We search 10 crystals of three elements for one with a basal-plane thermal expansion coefficient at 300 K of 14.79 ×10⁻⁶/K, within 0.30 ×10⁻⁶/K, and calculate the basal-plane thermal expansion coefficient at 300 K with LDA in VASP for one candidate at a time.

Earlier calculations give the bulk modulus for each candidate, as the table lists.

```
candidate  bulk modulus (GPa)
NaInO2                 109.75
Ba2NCl                  51.69
Sr2NCl                  60.55
Ca2AsI                  38.10
ZnGeN2                 230.90
CuScO2                 161.60
NaYS2                   53.47
CdGeN2                 204.47
NaYSe2                  45.61
NaCoO2                 169.91
```

Among crystals of three elements, a higher bulk modulus mostly goes with a smaller basal-plane thermal expansion coefficient at 300 K, according to earlier results. The search uses this to pick candidates.

The first candidate is Ba2NCl, and its basal-plane thermal expansion coefficient at 300 K comes out at 12.56 ×10⁻⁶/K. Too low. We therefore turn to Ca2AsI, whose bulk modulus is lower at 38.10 GPa, and obtain 15.70 ×10⁻⁶/K. A linear estimate from the last two results suggests a bulk modulus of roughly 42.04 GPa. The closest remaining candidate is NaYSe2, with 45.61 GPa, whose calculation yielded 12.98 ×10⁻⁶/K. With three runs complete, we find no crystal that meets the goal of 14.79 ×10⁻⁶/K. The data and the guiding rule call for a bulk modulus from 38.10 GPa to 45.61 GPa, and no untried candidate lies in that window. The closest we get is 15.70 ×10⁻⁶/K, for Ca2AsI.